Calculations with PBE in the unnamed code are used to find the pressure at which the density of states near the Fermi level of TiCo4Ge (P-6m2) equals 1.019 states/eV per atom within 0.006 states/eV per atom. Runs are restricted to 0, 5, 10 and 20 GPa, and the search is confined to these settings.

The search begins at 0 GPa, with a result of 1.050 states/eV per atom. The first run used the setting at one end of the range, and its result was too high. Only settings on one side remain, so the next run used 10 GPa, which gave 0.982 states/eV per atom.

Drawing a straight line through the last two results puts the target near 4.6 GPa. The run at 5 GPa, the nearest setting, gives 1.018 states/eV per atom. Since the result is within the tolerance, the search ends.

Each run mentioned above appears in the table below, listed in the order it was made.

```
pressure (GPa)	DOS within 0.2 eV of the Fermi level (states/eV per atom)
0	1.050
10	0.982
5	1.018
```